The biaxial strain in the (001) plane at which TiW (Cmmm) attains a given strain normal to the plane

The biaxial strain in the (001) plane is sought at which TiW (Cmmm) has a strain normal to the plane of -1.4 %, within 0.3 %, using calculations with PET-OMat-S in UPET. No settings other than -2, -1, +1 and +2 % were accessible to the calculations.

The first run, at +2 %, gives -2.6 %.

The result is too low, and because a crystal that is stretched in a plane usually gets thinner across it, the search moves to +1 %, where the value is -1.4 %. The result meets the target of -1.4 % within the tolerance, so the search stops here.